Adjusting the share of Hf replaced by Ti to obtain the required density in Hf3Si2 (P4/mbm)

This section determines, by SOGGA calculations in VASP 6.6.1, the share of Hf replaced by Ti that brings the density of Hf3Si2 (P4/mbm) to 11.40 g/cm³ with a tolerance of 0.30 g/cm³. Calculations can be run only at the following settings: 0, 16.7, 50, 83.3 and 100 %.

The first run, at 83.3 %, gives 5.81 g/cm³. Too low so far. A second run, needed to establish the direction, is made at 100 % and returns 4.51 g/cm³. The last two points, joined by a straight line, meet the target at around 11 %. Taking the nearest available setting, 16.7 %, the result is 10.23 g/cm³. The change was in the right direction but too small. A run further along, at 0 %, gives 11.26 g/cm³. That lies within tolerance of the target of 11.40 g/cm³, and the search stops after four runs.

For reference, the runs are summarised below in the sequence in which they were made.

| share replaced (%) | density (g/cm³) |
|---|---|
| 83.3 | 5.81 |
| 100 | 4.51 |
| 16.7 | 10.23 |
| 0 | 11.26 |